The search here runs through 10 crystals that contain germanium, looking for a band gap of 5.0 eV within 0.2 eV. Each candidate is calculated in turn with HSE06, using VASP 6.6.1. The structures themselves come from an earlier relaxation with PBEsol.

For every candidate, the mean atomic mass is known in advance, as follows.

```
candidate              mean atomic mass (u)
TiPdGe (half-Heusler)                  75.6
TiGeO4 (P-3m1)                         30.7
GeSn3Se4 (R3m)                         93.1
Ge2BiSb3Se8 (Pm)                       96.5
GeSnS2 (P4/mmm)                        63.9
Ge2Bi2Te5 (Cm)                        133.5
Ba2GePbO6 (P4/mmm)                     65.0
Si2GeSnO8 (Imm2)                       31.3
Ge4SnTe4S (R3m)                        95.2
CaGeBH (P3m1)                          31.1
```

A useful pattern holds for crystals that contain germanium in earlier results: a higher mean atomic mass mostly comes with a smaller band gap.

The first candidate is CaGeBH, and its band gap comes out as 1.2 eV.

Below the target, then. Next in line is TiGeO4, chosen for its lower mean atomic mass of 30.7 u, and it gives 4.9 eV.

This crystal fits, and the search ends here.